This section determines the biaxial strain in the (001) plane at which ZnIn2O4 (spinel) attains a band gap of 2.57 eV, with a tolerance of 0.01 eV. All runs use HSE06@PBE in GPAW. The structures used here come from an earlier relaxation with PBE. The available runs are limited to -1, -0.5, 0, +0.5 and +1 %.

We begin at −1 %. The result is 2.67 eV. With the first run at the edge of the range and its value too high, one side of the range is closed. The next run is at −0.5 %. Its value is 2.65 eV. A straight line through the last two runs reaches the target at about +1.50 %. The nearest available setting is +1 %, and it gives 2.57 eV. With this result the target is met within the tolerance. In total the search took three runs.